Calculations with PBEsol, performed in VASP, are used to determine the share of Ti replaced by Nb at which TiC (rock salt) attains a bulk modulus of 323.41 GPa, to within 3.00 GPa. The set of settings at which calculations were possible is limited to 0, 25, 50, 75 and 100 %.

At 0 %, the initial run yields 266.51 GPa. A value that is too low at an extreme setting leaves only one direction open. Accordingly, 25 % was examined next, and it gave 282.40 GPa. On a linear estimate from the last two points, the target should be reached at roughly 90 %. At 100 %, the nearest setting available, the calculation gives 321.55 GPa. This lies within the tolerance around the target of 323.41 GPa, and the search ends after three runs.